Using r2SCAN+SOC in the unnamed code, I calculate the defect formation energy of 8 point defects in crystals that contain ruthenium one by one until one comes to 2.751 eV, within 0.100 eV.

Before starting, I list the outward shift of the neighbours of the candidates, which earlier calculations have already provided.

| candidate | crystal structure | defect | mean outward shift of neighbours (Å) |
|---|---|---|---|
| AlRu | CsCl type | Ru vacancy, cell of 31 atoms | 0.020 |
| V15Ru | Pm-3m | V vacancy (site 4 of 4), cell of 31 atoms | −0.128 |
| Al4Co2CuRu | I4/mmm | Cu-on-Ru antisite, cell of 32 atoms | 0.006 |
| Al3Rh2Ru | P4/mmm | Ru-on-Al antisite (14-fold site), cell of 24 atoms | 0.011 |
| Nb3Ru | P4/mmm | Ru vacancy, cell of 31 atoms | −0.048 |
| Al3Ru4Mo | I4/mmm | Ru-on-Mo antisite, cell of 32 atoms | 0.003 |
| Sc3AuRu2 | P4/mmm | Au-on-Ru antisite, cell of 24 atoms | 0.057 |
| LiZn2Ru | Heusler | Zn vacancy, cell of 31 atoms | −0.086 |

To pick candidates, I rely on what earlier results show for point defects in crystals that contain ruthenium: those with a larger outward shift of the neighbours mostly have a lower defect formation energy. The first candidate is the Au-on-Ru antisite in Sc3AuRu2, and its defect formation energy comes out as −0.329 eV. This is too low, so I take a crystal with a smaller outward shift of the neighbours next: the Zn vacancy in LiZn2Ru, whose outward shift of the neighbours is −0.086 Å. It gives 2.172 eV. The last two results, joined by a straight line, point to an outward shift of the neighbours of about −0.119 Å. I pick the V vacancy in V15Ru, the nearest remaining candidate with −0.128 Å, which gives 2.727 eV. With this result I have found the crystal I was looking for.